### Strain along [1-100] under uniaxial stress as a handle on the volume per atom of IrRu5 (P-6m2)

At which strain along [1-100] under uniaxial stress does the volume per atom of IrRu5 (P-6m2) reach 13.377 Å³, to within 0.009 Å³? We answer this with LDA calculations in SIESTA. The set of possible settings is limited to 0, +0.8, +1.6 and +2.4 %.

The search begins with a run at 0 %, which gives 13.259 Å³.

Our value is too low. It is known that stretching a crystal usually gives it more volume. Following that, we try +1.6 % and obtain 13.374 Å³.

The result lies within the tolerance, and the search is done after two runs.